Using the unnamed code with PBEsol, we search for the biaxial strain in the (111) plane that brings the minimum optical phonon frequency of AlAs (zinc blende) to 361.78 cm⁻¹ within 1.00 cm⁻¹. The accessible settings are restricted to -2, -1, +1 and +2 %.

Starting at +1 % gives 345.74 cm⁻¹. Since the result is too low and a single run fixes no direction, +2 % is tried next and gives 338.07 cm⁻¹. From a straight line through the last two points, the target lies near -1.1 %. The run at -1 %, closest to it, yields 357.09 cm⁻¹. The linear estimate is about -1.7 %. Its nearest available setting, -2 %, returns 361.68 cm⁻¹. This meets the target of 361.78 cm⁻¹ within tolerance, ending the search after four runs.